## Searching crystals of space group P3m1 that contain oxygen for a target elastic constant C12

Here 11 crystals of space group P3m1 that contain oxygen are searched for an elastic constant C12 of 133.04 GPa, within 4.00 GPa, with one candidate at a time calculated by MACE-MPA-0 in MACE.

Values of the formation energy for all candidates are available from earlier calculations and appear below.

| candidate | formation energy (eV/atom) |
|---|---|
| MgHg3S2O2 | -0.602 |
| La2Lu2Y2O9 | -3.621 |
| LaEuO3 | -3.225 |
| AlInCu2O4 | -1.407 |
| CeLuO3 | -3.577 |
| CdCu5O6 | -0.625 |
| ZnCuO2 | -1.041 |
| MgCdO2 | -1.914 |
| LaYIn2O6 | -2.552 |
| ZrHfTaO6 | -3.245 |
| CeScO3 | -3.456 |

Earlier results for crystals of space group P3m1 that contain oxygen show that those with a higher formation energy mostly have a lower elastic constant C12, which guides the choice among these candidates.

To begin with, CeLuO3 is calculated and yields 140.67 GPa. Too high a result calls for a higher formation energy, and CeScO3, with -3.456 eV/atom, gives 133.56 GPa. Since this is within the tolerance of the target value, this crystal is the one that was looked for, found after two runs.